At which biaxial strain in the (0001) plane does the volume per atom of BN (P-6m2) reach 8.404 Å³, within 0.040 Å³? Calculations with optB88-vdW in VASP 6.6.1 should answer this. Calculations can be done at -4.5, -3, -1.5 and 0 % and at no other setting.

The search begins at -4.5 %, with a result of 8.109 Å³.

The value so far is too low. Since stretching a crystal usually gives it more volume, the next setting to try is -3 %. It gives 8.379 Å³.

That is within the tolerance, so the search stops here.